Which of 16 crystals that contain sulfur has a density of 6.313 g/cm³, within 0.100 g/cm³? The density is calculated with MACE-MPA-0 in MACE, one candidate at a time. We already know the mean atomic mass of all candidates. Here it is:

| candidate | structure | mean atomic mass (u) |
|---|---|---|
| Mg2Zn3Hg3S8 | P3m1 | 69 |
| Eu2TeS | P4/mmm | 116 |
| TiZnTl2S4 | C2/m | 81 |
| Mg2Zn2TeS3 | Amm2 | 50 |
| ZrHf2GeS8 | R3m | 65 |
| NaVS2 | R3m | 35 |
| CdSiGe2S5 | Cm | 50 |
| Hg4SeS3 | P3m1 | 122 |
| MnCuS2 | R-3m | 46 |
| BaSrV2S6 | P-6m2 | 52 |
| TiNbS4 | Cmmm | 45 |
| GaInS2 | I222 | 62 |
| Sn2Te3S | R-3m | 109 |
| HgS | P6_3mc | 116 |
| GeSnTeS | R3m | 88 |
| ZnPb2Te2S | P3m1 | 128 |

Earlier results for crystals that contain sulfur show a pattern. Those with a higher mean atomic mass mostly have a higher density. That helps steer the search.

The first candidate is GaInS2. Its density comes out at 4.251 g/cm³.

That is too low, so the next candidate should have a higher mean atomic mass. The choice is Eu2TeS, whose mean atomic mass is 116 u. It gives 6.309 g/cm³.

The result falls within the tolerance. This is the crystal the search set out to find.